**NbC (rock salt): finding the thickness of a film with (110) faces that gives the wanted mean nearest-neighbour distance**

Goal: a mean nearest-neighbour distance of 2.1105 Å for NbC (rock salt), within 0.0030 Å, by adjusting the thickness of a film with (110) faces. Calculations: r2SCAN, the unnamed code. I have 6.3, 7.9, 9.4 and 11 Å to choose from when setting up runs, and nothing in between.

First run: 7.9 Å, result 2.1469 Å. Since the result is too high and I could not yet tell which way to move, I tried 6.3 Å: 2.1123 Å. That is within the tolerance, so the search ends here.